A screen of crystals of space group Pmc2_1 that contain oxygen by Young's modulus

The question here is which of 11 crystals of space group Pmc2_1 that contain oxygen reaches a Young's modulus of 37.56 GPa, within 5.00 GPa. Candidates are calculated one after the other with MACE-MPA-0, using MACE 0.3.16.

Previous calculations provide the mean nearest-neighbour distance of each candidate. They are summarised in the table below.

| candidate | mean nearest-neighbour distance (Å) |
|---|---|
| Mg2AgBiO4 | 2.083 |
| ScNbO4 | 2.040 |
| SrSc2HfO6 | 2.117 |
| MgZnO2 | 1.986 |
| HfWO5 | 1.873 |
| SrSc2NbO6 | 2.127 |
| ZrNbO4 | 2.105 |
| TaGaO4 | 1.972 |
| SrSc2ZrO6 | 2.127 |
| BaSc2HfO6 | 2.150 |
| TiSiO4 | 1.692 |

Within crystals of space group Pmc2_1 that contain oxygen, previous results show a link between the two properties: a larger mean nearest-neighbour distance mostly means a higher Young's modulus. The next candidate is chosen with this in mind. First, HfWO5 is calculated. Its Young's modulus is 52.05 GPa. That is above the target. The next candidate therefore has a smaller mean nearest-neighbour distance: TiSiO4, at 1.692 Å, which gives 39.93 GPa. The search stops here, since this crystal is the one that was looked for.